I need the biaxial strain in the (001) plane at which Cu3Rh (Cmmm) has a strain normal to the plane of 1.8 %, with a tolerance of 0.2 %. To find it I ran PBEsol calculations in VASP at several settings. Only the following settings can be run: -1.5, -0.75, +0.75 and +1.5 %.

Starting point: +1.5 %, with a result of −1.3 %. The value so far is too low. Since a crystal that is stretched in a plane usually gets thinner across it, I moved to +0.75 %, which gave −0.7 %.

A linear estimate from the last two points puts the target near −2.37 %. I ran the closest setting, −1.5 %, and got 1.7 %. This meets the target: at −1.5 % the result is 1.7 %. The search took three runs.